Determination of the biaxial strain in its plane that gives Sb2Te3 (single layer) a prescribed ionisation energy

This entry determines the biaxial strain in its plane at which Sb2Te3 (single layer) attains an ionisation energy of 5.07 eV, within a tolerance of 0.01 eV. The calculations use r2SCAN and were run in GPAW 26.7.0. These calculations start from structures that had been relaxed with LDA. Only the settings -1, -0.5, 0, +0.5 and +1 % are accessible to calculation.

Starting at 0 %, one obtains 5.00 eV. The value falls short of the target. One run alone does not indicate the direction of change, so a further run follows at −1 %, giving 4.83 eV.

Drawing a straight line through the two most recent results, one expects the target at roughly +0.41 %. At +0.5 %, the nearest setting to this, the value is 5.03 eV. According to a straight line through the last two points, the target lies at about +0.80 %. Of the available settings, +1 % is nearest. It yields 5.07 eV. The deviation from the target is within the tolerance, and the search ends here.